For Al3As2P (P3m1), the shear strain between [11-20] and [0001] is sought at which its band gap comes to 1.045 eV, within 0.010 eV, by means of LDA calculations performed with the unnamed code. Calculations are available only at 0, +1.5, +3 and +4.5 %, so the answer can be given only in terms of these settings.

At +1.5 %, the initial run produces 1.196 eV. This value is above the target, and to find out which way to proceed a second run is made at 0 %, which gives 1.249 eV. The last two runs, joined by a straight line, suggest that the target lies at about +5.8 %. The next run therefore uses +4.5 %, the nearest setting available, and gives 1.042 eV. At +4.5 %, the calculation gives 1.042 eV, which is close enough to 1.045 eV, and the search therefore stops after three runs.